We looked for a mean nearest-neighbour distance of 2.4786 Å, within 0.0100 Å, among 9 crystals that contain manganese. One candidate at a time was calculated with PBEsol in SIESTA.

The candidates and their known mean atomic mass are listed below.

| candidate | mean atomic mass (u) |
|---|---|
| MnPt (CsCl type) | 125.0 |
| MnNi3 (Cu3Au type) | 57.8 |
| MnFeO2 (I4_1/amd) | 35.7 |
| MnFePd2 (I-4m2) | 80.9 |
| MnCoNi (P3m1) | 57.5 |
| Mn5Co4Pt (P4/mmm) | 70.6 |
| MnFeSn4 (I422) | 97.6 |
| MnZnCd2S4 (Cm) | 59.2 |
| SrCaMn2Bi4 (P4mm) | 134.2 |

In earlier results for crystals that contain manganese, crystals whose mean atomic mass is higher mostly have a larger mean nearest-neighbour distance. We rely on this trend when selecting candidates. For the first candidate, MnPt, the mean nearest-neighbour distance came out as 2.6651 Å. The last result exceeded the target. We therefore moved to a lower mean atomic mass and calculated MnFePd2 (80.9 u), obtaining 2.6468 Å. With the result above the target, we turned to MnZnCd2S4, whose mean atomic mass of 59.2 u is lower. It yielded 2.3948 Å. From the last two results, a linear estimate puts the target at a mean atomic mass of roughly 66.4 u. Among those left, Mn5Co4Pt is nearest with 70.6 u. It yielded 2.4686 Å. It is therefore the crystal that was looked for. The search required four runs.